**Finding a crystal with a chosen minimum direct gap among crystals of space group R-3c**

Among 11 crystals of space group R-3c, we search for one with a minimum direct gap of 1.9 eV within 0.2 eV, calculating each candidate separately with HSE06@PBE in GPAW 26.7.0. The calculations used crystal structures that had been relaxed beforehand with r2SCAN.

For every candidate, the mean atomic mass is known beforehand, as shown below.

| candidate | mean atomic mass (u) |
|---|---|
| NaBiO3 | 56 |
| CdSe3C | 72 |
| Y2O3 | 45 |
| MgGeO3 | 29 |
| MgSiO3 | 20 |
| LuBO3 | 47 |
| MgCO3 | 17 |
| AgNO3 | 34 |
| LaYO3 | 55 |
| InF3 | 43 |
| InBr3 | 89 |

Among crystals of space group R-3c, a higher mean atomic mass has mostly come with a smaller minimum direct gap in earlier results. The search used this to decide which candidate to try.

Starting with AgNO3, the calculated minimum direct gap is 3.5 eV. Too high, so a crystal with a higher mean atomic mass is tried: Y2O3, at 45 u, which gives 6.2 eV. The result for Y2O3 moved away from the target, against the rule of thumb, so the mean atomic mass is not all that counts. The search continues. Since the value is too high, the next candidate is InBr3, with a higher mean atomic mass of 89 u. Its result is 2.0 eV. The result matches the target of 1.9 eV within the tolerance, so this crystal is the one sought.